**Picking a crystal by its density: a look at crystals of space group R-3m**

Which of 11 crystals of space group R-3m has a density of 5.5 g/cm³, within 0.3 g/cm³? To find out, we calculate the density with PBE in SIESTA 5.4.2, one candidate at a time. Here is the known mean atomic mass for each candidate:

```
candidate   mean atomic mass (u)
Ti4WC5                     43.54
Zn3Au                      98.28
ZnCdO2                     52.45
LiAgSb2F12                 36.64
CaMgI2F2                   59.36
KLuS2                      69.55
FeIr                      124.03
Li3MnNi3O8                 25.32
TiTaC2                     63.21
MgZnO2                     30.42
GaInAs2                    83.60
```

Earlier results for crystals of space group R-3m offer a useful guide: those with a higher mean atomic mass mostly have a higher density as well.

We start with ZnCdO2, which comes out at 7.5 g/cm³. The result is above the target, so we turn to a crystal with a lower mean atomic mass, namely LiAgSb2F12 (36.64 u), which gives 3.4 g/cm³. Drawing a straight line through the last two points suggests a mean atomic mass of roughly 44.74 u. The nearest remaining candidate is Ti4WC5 (43.54 u), which gives 7.0 g/cm³. The trail ends here without a match. The pattern in the data points to a mean atomic mass somewhere between 36.64 u and 43.54 u, but no candidate that is still untested lies in that range. Of the crystals we did try, Ti4WC5 came nearest, with 7.0 g/cm³.